**Ga3As2P (Imm2): lattice parameter b as controlled by share of Ga replaced by In**

The aim is to find the share of Ga replaced by In at which Ga3As2P (Imm2) has a lattice parameter b of 12.2628 Å (tolerance 0.0500 Å). Calculations were run with PBE in the unnamed code. The available settings are limited to 0, 33.3, 66.7 and 100 %.

A first calculation at 100 % returns 12.9654 Å.

The first run used a setting at one end of the available range, and its value was too high. Only settings on one side therefore remain, and the next is 33.3 %, which gives 12.2914 Å.

As this is close enough to the target of 12.2628 Å, no further runs were needed.